Finding a crystal with a given defect formation energy among point defects in crystals that contain carbon

We have 15 point defects in crystals that contain carbon. We want one with a defect formation energy of 4.56 eV, give or take 0.20 eV. Each candidate is calculated separately with LDA in VASP. We already know the outward shift of the neighbours for every candidate from earlier calculations. Here they are.

```
candidate	crystal structure	defect	mean outward shift of neighbours (Å)
Ti2CN	R-3m	Ti vacancy, cell of 27 atoms	0.07
HfTiC2	R-3m	Ti-on-Hf antisite, cell of 28 atoms	-0.05
TaNbC2	P-6m2	Nb-on-Ta antisite, cell of 32 atoms	0.01
Ta3Nb2C5	C2/m	C vacancy (site 2 of 3), cell of 29 atoms	0.08
ZrHfCN	R3m	Zr vacancy, cell of 27 atoms	0.11
TaNbC	P2/m	C vacancy (next to 4 Nb and 2 Ta), cell of 23 atoms	0.04
NbSiC2	P3m1	Nb vacancy (site 1 of 2), cell of 31 atoms	0.09
Ti3CN2	P2_1/m	Ti vacancy (next to 2 C and 4 N), cell of 23 atoms	0.06
Ti4CN	Cmmm	Ti vacancy (next to 1 C and 2 N), cell of 23 atoms	0.05
LaB4C2	P4/mmm	La vacancy, cell of 27 atoms	0.00
ZrTaC2	R-3m	Ta-on-Zr antisite, cell of 28 atoms	-0.05
Si4SnC5	R3m	Si-on-Sn antisite, cell of 40 atoms	-0.19
NbCr2Al2MoC2	P3m1	C vacancy (next to 3 Cr and 3 Mo), cell of 31 atoms	-0.09
TaNbVC3	P3m1	V vacancy, cell of 23 atoms	0.04
TaNbCN	R3m	C vacancy, cell of 27 atoms	-0.02
```

For point defects in crystals that contain carbon, a larger outward shift of the neighbours mostly goes with a higher defect formation energy. Earlier results show this. It helps us pick the next candidate.

Let us begin with the Ti vacancy in Ti2CN. Its defect formation energy is 6.44 eV. The result is above what we want. We turn to the Nb-on-Ta antisite in TaNbC2, which has a smaller outward shift of the neighbours of 0.01 Å. Its calculation gives 0.02 eV. By a straight line through the last two points, the target lies near 0.05 Å in outward shift of the neighbours. The Ti vacancy in Ti4CN (0.05 Å) is nearest and gives 4.61 eV. Here we have found the crystal we were looking for. No more candidates need checking.